# Screening crystals that contain bromine for a given volume per atom

The aim is to find, among 15 crystals that contain bromine, one with a volume per atom of 33.06 Å³, within 0.80 Å³. Candidates are calculated one after the other with PBEsol in GPAW.

For each candidate, the mean atomic mass is known in advance. The table lists it.

<table>
<tr><th>candidate</th><th>structure</th><th>mean atomic mass (u)</th></tr>
<tr><td>Ag3Br2Cl</td><td>P-6m2</td><td>86.5</td></tr>
<tr><td>NaAgBr2</td><td>P4/mmm</td><td>72.7</td></tr>
<tr><td>Cu4BrCl3</td><td>P-43m</td><td>55.1</td></tr>
<tr><td>RbAu3IBrCl2</td><td>P4/mmm</td><td>119.3</td></tr>
<tr><td>CsScBr3</td><td>P6_3/mmc</td><td>83.5</td></tr>
<tr><td>Cs2SnPbBr6</td><td>P4/mmm</td><td>107.1</td></tr>
<tr><td>Ca6As3Br2Cl</td><td>P31m</td><td>55.0</td></tr>
<tr><td>Cs2InAgBr2Cl4</td><td>I4/mmm</td><td>79.0</td></tr>
<tr><td>Cs3I2Br</td><td>P4/mmm</td><td>122.1</td></tr>
<tr><td>SrBiBrO2</td><td>Cmcm</td><td>81.7</td></tr>
<tr><td>Ba2Hf2Bi3Br3</td><td>P-6m2</td><td>149.8</td></tr>
<tr><td>CsHgBr3</td><td>P6_3mc</td><td>114.6</td></tr>
<tr><td>Na2BrCl</td><td>P4/mmm</td><td>40.3</td></tr>
<tr><td>Cs2AlInBrCl5</td><td>I4mm</td><td>66.5</td></tr>
<tr><td>SrSbBr</td><td>Fdd2</td><td>96.4</td></tr>
</table>

For crystals that contain bromine, earlier results link a higher mean atomic mass to a larger volume per atom in most cases. Candidates are chosen with this in mind.

1. The first candidate is Ca6As3Br2Cl. Its volume per atom comes out as 30.30 Å³.
2. Below target, so the next candidate is Cs2AlInBrCl5, with a higher mean atomic mass of 66.5 u. It gives 30.53 Å³.
3. The result falls short of the target. Next comes Cs2InAgBr2Cl4, whose mean atomic mass is higher at 79.0 u. Result: 29.49 Å³.
4. The result for Cs2InAgBr2Cl4 moved away from the target, against the rule of thumb. The mean atomic mass alone does not decide the outcome. The search continues. Since the value is below the target, the search moves to a higher mean atomic mass. SrSbBr, at 96.4 u, yields 33.44 Å³.

This matches 33.06 Å³ within the tolerance. The search ends here.